## Tuning the strain normal to the plane of Al5As3P2 (R3m) by changing the biaxial strain in the (0001) plane

Our goal was a strain normal to the plane of 0.534 %, within 0.050 %, for Al5As3P2 (R3m). The question was which biaxial strain in the (0001) plane gave this, and we found out by calculation with PET-OMat-S in UPET. We could only run calculations at -1, -0.5, +0.5 and +1 %, so we limited the search to these settings.

As a starting point we chose +0.5 %. The result was -0.241 %. At this point the value was too low. We knew that a crystal that is stretched in a plane usually gets thinner across it, so we chose -0.5 % as the next setting, on the side that this pointed to. It gave 0.259 %. We drew a straight line through the last two results. It crossed the target at about -1.05 %, so we ran the nearest available setting, -1 %, and got 0.512 %. This met the target of 0.534 % within the tolerance, so we stopped.

The runs described so far are gathered in the following table, in the order in which they were done.

| strain (%) | normal strain (%) |
|---|---|
| 0.5 | -0.241 |
| -0.5 | 0.259 |
| -1 | 0.512 |